The aim is to identify one of 8 crystals of space group P422 with a formation energy of -2.78 eV/atom, accurate to 0.10 eV/atom, and PBE calculations in Quantum ESPRESSO are carried out candidate by candidate. For each of the candidates, the volume per atom has already been calculated in earlier work, and these values are collected in the table below.

| candidate | volume per atom (Å³) |
|---|---|
| TaNbTe8 | 30.6 |
| HfTi2MoO8 | 10.3 |
| HfTi2VO8 | 10.0 |
| TaNbSe8 | 23.3 |
| NbSbTe8 | 35.1 |
| HfTi2GeO8 | 10.1 |
| Mn2In8CuAu | 21.3 |
| HfTi2RuO8 | 10.1 |

Among crystals of space group P422, earlier results indicate that a larger volume per atom mostly goes together with a higher formation energy, which served as a guide in selecting the next candidate.

The first candidate is HfTi2GeO8, whose formation energy comes out as -2.54 eV/atom.

Too high a result leads next to HfTi2VO8, whose volume per atom of 10.0 Å³ is smaller, and the calculation gives -2.82 eV/atom.

The crystal thus satisfies the requirement, and the search concluded after two runs.